**A target mean nearest-neighbour distance among crystals of four elements**

Among 13 crystals of four elements, the task is to identify a crystal whose mean nearest-neighbour distance equals 2.04 Å within 0.02 Å. Each candidate in turn is calculated with PBE in Quantum ESPRESSO.

The known values of the mean atomic mass for the candidates are collected in the following table.

| candidate | structure | mean atomic mass (u) |
|---|---|---|
| MgZnGa4O8 | F-43m | 35 |
| CaGaSnH | P3m1 | 57 |
| NbFePb2O6 | P4/mmm | 66 |
| HfTiZn2O6 | C2/m | 45 |
| Ba2SrTi3O9 | P4mm | 43 |
| NbWCN | P3m1 | 76 |
| MgZr2ZnO6 | R3 | 37 |
| Hf6W6BiSb3 | R3 | 172 |
| SrCuBiS3 | Cmcm | 76 |
| Ni3RuSi3Ge | Pm | 54 |
| Sr2TiSnO6 | Amm2 | 44 |
| Ti2MoSiC2 | P6_3mc | 41 |
| TaSi2BiO8 | I-4m2 | 48 |

The choice was guided by a trend seen in earlier results for crystals of four elements, namely that a higher mean atomic mass mostly comes with a larger mean nearest-neighbour distance.

1. The first calculation is made for Sr2TiSnO6 and gives 2.09 Å.
2. The value exceeds the target, and the search therefore moves to a lower mean atomic mass. For MgZr2ZnO6, with a mean atomic mass of 37 u, the result is 2.04 Å.

This value meets the target within the tolerance, so this crystal is the one being looked for.